At which strain along [0001] under uniaxial stress does the volume per atom of Zr2HfCN2 (P3m1) come to 12.043 Å³, within 0.010 Å³? Runs with PBEsol in VASP were made to find out. Only the settings -2.4, -1.2, 0, +1.2 and +2.4 % were available for the runs.

The run at 0 % came first and gave 11.969 Å³.

So far the value had been too low. It is known that stretching a crystal usually gives it more volume. On that basis +1.2 % was chosen next, and it gave 12.039 Å³.

With 12.039 Å³ at +1.2 %, the target was reached. In all, two runs were made.